This part asks at which biaxial strain in the (001) plane the volume per atom of SrLi2Nb2O7 (I4/mmm) comes to 12.187 Å³, with a tolerance of 0.010 Å³. To answer this, calculations were run with PBE in CP2K. Calculations can only be carried out at the following settings: -1, 0, +1 and +2 %.

At 0 %, the first calculation gives 12.262 Å³. The current result is too high. From physics it is known that stretching a crystal usually gives it more volume. Following this, the next run used -1 % and gave 12.181 Å³. This result is close enough to the target of 12.187 Å³, and the search stops after two runs.